# Biaxial strain in the (0001) plane needed for a given Fermi velocity of TaWN2 (P3m1)

Which biaxial strain in the (0001) plane gives TaWN2 (P3m1) a Fermi velocity of 3.333 ×10⁵ m/s, within 0.030 ×10⁵ m/s? Runs with PBE in VASP are used to find it. Runs are available only at 0, +1.5, +3 and +4.5 %.

Run one is at 0 % and gives 2.667 ×10⁵ m/s. The starting setting was the most extreme one available. Its value fell short of the target. Settings on the far side do not exist, so the search moved the other way. With +1.5 %, the value is 2.886 ×10⁵ m/s.

A straight line through the last two runs reaches the target at about +4.6 %. The nearest available setting is +4.5 %. It gives 3.350 ×10⁵ m/s. The search finished after three runs. The last result is within the tolerance.

Below is a table of all runs from this description, listed in order of execution.

```
strain (%)  mean Fermi velocity (×10⁵ m/s)
0                                    2.667
1.5                                  2.886
4.5                                  3.350
```